Co2SiGe (P2_1): setting the volume per atom by biaxial strain in the (001) plane

For Co2SiGe (P2_1), runs with SevenNet-0 in SevenNet search for the biaxial strain in the (001) plane that brings the volume per atom to 11.712 Å³, within 0.010 Å³. At settings other than -1, -0.5, 0, +0.5 and +1 %, no runs can be done.

Starting at 0 % yields 11.656 Å³. So far the result is too low. Because stretching a crystal usually gives it more volume, the search turns to +1 %. The run there gives 11.767 Å³. Drawing a straight line through the last two points puts the target near +0.50 %, so +0.5 % comes next and gives 11.710 Å³. The target of 11.712 Å³ is met within the tolerance, and the search is complete after three runs.